**Finding the biaxial strain in the (001) plane for a target strain normal to the plane in Cu2Sb (P4/nmm)**

This search concerns Cu2Sb (P4/nmm) and its strain normal to the plane. The target is 0.637 %, with a tolerance of 0.100 %. The setting to vary is the biaxial strain in the (001) plane, and the runs use PBE in VASP 6.6.1. We can run calculations at the following settings only: -1.5, -0.75, +0.75 and +1.5 %.

The search starts at +0.75 %. The result is -0.651 %. The last value was too low. It is known that a crystal that is stretched in a plane usually gets thinner across it. We therefore try -0.75 %. With this setting the result is 0.645 %. The result lies within the tolerance. The search took two runs in total. Between the runs, the value would be exactly 0.637 % at about -0.741 %, by interpolation.